The mean nearest-neighbour distance of HfRh3 (Cu3Au type) should come to 2.6478 Å, within 0.0050 Å. The question is which biaxial strain in the (001) plane achieves this, and PBEsol calculations in VASP settle it. The calculations could be run only at -3.6, -2.4, -1.2 and 0 %.

The first run, at 0 %, gives 2.7496 Å. So far the value is too high. Physics tells us that stretching a crystal usually moves its atoms apart. That points the search toward -1.2 %. The run there gives 2.7166 Å. The last two runs define a straight line. It hits the target at roughly -3.7 %. At -3.6 %, the nearest setting, the value is 2.6506 Å. The value falls within the tolerance. With three runs, the search is complete.

All of the calculations described so far appear below. They are listed in the order they were run.

```
strain (%)  mean nearest-neighbour distance (Å)
0                                        2.7496
-1.2                                     2.7166
-3.6                                     2.6506
```